The question is at which biaxial strain in the (100) plane the minimum direct gap of Mg2GeSnN4 (Pc) reaches 2.81 eV, within 0.02 eV. I answered it with calculations using mBJ in VASP 6.6.1. For the structures themselves, a prior relaxation with PBE was used. Settings other than -0.75, 0, +0.75 and +1.5 % could not be run, so only those values are covered.

Starting at +1.5 %, the result is 2.77 eV.

With the first run at the end of the range already too low, the search could only move one way. Running +0.75 % gave 2.87 eV.

In the end no available setting works. The target, 2.81 eV, lies between the results of the neighbouring settings +0.75 % and +1.5 %, and both fall outside the tolerance. +1.5 % is closest, at 2.77 eV, and a straight-line estimate between the two puts the target near +1.20 %.